Calculations with r2SCAN+rVV10 in VASP are used to find the biaxial strain in the (0001) plane that gives MgI2 (CdI2 type) a mean nearest-neighbour distance of 2.921 Å, with a tolerance of 0.002 Å. Runs are available at -1.6, -0.8, 0, +0.8 and +1.6 % and at no intermediate or further settings.

At +1.6 %, the first calculation gives 2.940 Å.

It is known that stretching a crystal usually moves its atoms apart. With the current value too high, this points to +0.8 % as the next setting. The run gave 2.931 Å.

A linear estimate from the last two results gives about -0.09 %. The closest setting that can be used is 0 %, and it gives 2.921 Å.

This is within the tolerance, so the search ends after three runs.